The following question is considered: which of 10 crystals of space group Immm has a minimum direct gap of 2.886 eV, within 0.100 eV? The minimum direct gap is obtained with PBEsol in VASP 6.6.1, one candidate after another. Values of the formation energy are available from earlier calculations for all candidates and are summarised in the following table.

```
candidate  formation energy (eV/atom)
Y2Al3N5                       −1.2688
Si3GeO8                       −2.5460
Sc2TeS2                       −1.6989
ScAl2N3                       −1.5301
ZrHf2O6                       −3.5864
Mg3Zn2Se5                     −0.9059
MgCd2S3                       −0.8374
AlGa2N3                       −0.5738
Mg3Zn2S5                      −1.1015
Na2PtS2                       −0.8657
```

For crystals of space group Immm, a higher formation energy has mostly been found to go with a smaller minimum direct gap in earlier results, and the choice of the next candidate is guided accordingly.

As the first candidate, MgCd2S3 is taken. Its minimum direct gap comes out as 0.643 eV. The value is too low. The next candidate is therefore Si3GeO8, whose formation energy is lower, at −2.5460 eV/atom, and for which 3.802 eV is obtained. A straight line through the last two points meets the target at a formation energy of about −2.0506 eV/atom. The candidate nearest to this among those left is Sc2TeS2 (−1.6989 eV/atom), which gives 1.066 eV. The search closes without a crystal being identified. From the values computed so far and from the guiding rule, a formation energy between −2.5460 eV/atom and −1.6989 eV/atom is indicated for the sought crystal. No candidate that remains untried lies within this range. The nearest value, 3.802 eV, was found for Si3GeO8.